## Crystals of space group P4mm: finding a crystal by its volume per atom

Task: pick out, from 13 crystals of space group P4mm, one with a volume per atom of 25.5 Å³ (within 0.5 Å³). The volume per atom comes from rev-vdW-DF2 runs in VASP, one crystal per run.

The mean atomic mass of each candidate is known in advance. Here it is.

| candidate | mean atomic mass (u) |
|---|---|
| ZnSn2O3 | 58.5 |
| Sb4PI | 107.5 |
| Zn3CdS4 | 54.6 |
| ZnPb2O3 | 88.0 |
| MoBiN3 | 69.4 |
| GeSn5O6 | 63.5 |
| ZnGe2O3 | 43.1 |
| Fe2PBr | 55.6 |
| CuSn5O6 | 62.8 |
| Zn2GeSn3O6 | 54.6 |
| CdCuGe2O4 | 48.2 |
| TiNbCr2N2 | 45.5 |
| Zn4SnTe4Se | 97.0 |

Earlier results for crystals of space group P4mm show a pattern. Those with a higher mean atomic mass mostly have a larger volume per atom. This guides our choice.

The first candidate is GeSn5O6. Its volume per atom comes out at 17.3 Å³.

That is too low. So we pick a crystal with a higher mean atomic mass: Zn4SnTe4Se, whose mean atomic mass is 97.0 u. It gives 26.7 Å³.

The last two results, joined by a straight line, point to a mean atomic mass of roughly 92.7 u. Next: ZnPb2O3 (88.0 u), result 17.9 Å³.

No match, then. The mean atomic mass of the wanted crystal ought to lie between 88.0 u and 97.0 u. That follows from the results and from the rule that guided the search. Yet none of the remaining candidates has a mean atomic mass in that range. The best result was for Zn4SnTe4Se: 26.7 Å³.